### Locating a prescribed minimum direct gap among crystals that contain silicon

Which of 15 crystals that contain silicon has a minimum direct gap of 4.54 eV, to within 0.20 eV? To answer this, candidates are calculated one after another with LDA, using VASP.

The table below records the mean nearest-neighbour distance of the candidates, taken from earlier calculations.

```
candidate      structure  mean nearest-neighbour distance (Å)
Si3GeO8             Cmmm                               1.7768
ZrHfSiGeO8           P-1                               1.8589
Si11Ge                C2                               2.3454
SiGe                Imm2                               2.3796
Mg2SiGeN4             Pc                               1.8467
Si9Ge                R3m                               2.3454
Lu2Si3O9        P6_3/mcm                               1.7095
SiGeO4                Pc                               1.6401
YNbSiGeS8          I-4m2                               2.2408
HfSi3O8             P2/m                               1.8034
SiO2              P6_222                               1.6083
Si5SnC6             P3m1                               1.8897
SiGeS4             P-4m2                               2.1928
Si5Ge3                Cm                               2.3645
ZrPtSi      half-Heusler                               2.6179
```

Within crystals that contain silicon, earlier results suggest that the minimum direct gap is mostly smaller where the mean nearest-neighbour distance is larger. The candidates are chosen with this in mind.

The first candidate is ZrPtSi, whose minimum direct gap comes out as 1.86 eV.

As the value is too low, the search moved to a smaller mean nearest-neighbour distance, taking SiGeS4 (2.1928 Å). The outcome was 1.52 eV.

The outcome for SiGeS4 departs from the rule of thumb, as it moved away from the target. This shows that mean nearest-neighbour distance alone does not decide the matter. The search goes on. Because the result is too low, a candidate with a smaller mean nearest-neighbour distance followed, namely SiO2 with 1.6083 Å. The calculated value is 5.63 eV.

A straight line through the last two results places the target at a mean nearest-neighbour distance of about 1.7633 Å. Of the remaining candidates, Si3GeO8 comes nearest, at 1.7768 Å, and it gave 3.96 eV.

The last two results, taken on a straight line, point to a mean nearest-neighbour distance of approximately 1.7183 Å. This is best matched among the remaining crystals by Lu2Si3O9, with 1.7095 Å. The result was 4.55 eV.

This crystal is therefore the one sought, and the search is concluded after five runs.